The density of Ti3O5 (C2/m) is to be brought to 4.376 g/cm³, within 0.004 g/cm³, by adjusting the biaxial strain in the (100) plane. All runs use PBEsol in VASP 6.6.1. Results can be obtained at -1, -0.5, 0, +0.5 and +1 %. Intermediate or additional settings are not available.

At -1 %, the initial calculation yields 4.394 g/cm³. At this stage the result is too high. It is known that stretching a crystal usually lowers its density. The search therefore moves to 0 %, where the value is 4.356 g/cm³. From the last two runs, a linear estimate puts the target at approximately -0.53 %. The nearest setting that can be used is -0.5 %, which gives 4.375 g/cm³. The value is sufficiently close to the target of 4.376 g/cm³, and the search is complete after three runs.